Finding the strain along [0001] under uniaxial stress that gives WMo2 (CdI2 type) a chosen density

At which strain along [0001] under uniaxial stress does the density of WMo2 (CdI2 type) come to 13.22 g/cm³, within 0.01 g/cm³? This is answered with calculations using EAM in LAMMPS. At settings other than -2.4, -1.2, 0, +1.2 and +2.4 %, no runs could be done.

The search begins at 0 %, and the result there is 13.16 g/cm³. Up to this point the value was too low. It is known that stretching a crystal usually lowers its density, so the search moved to -2.4 % and obtained 13.29 g/cm³. A straight line through the last two runs reaches the target at about -1.1 %. The nearest available setting is -1.2 %, which gives 13.22 g/cm³. With 13.22 g/cm³ at -1.2 %, the target is met after three runs.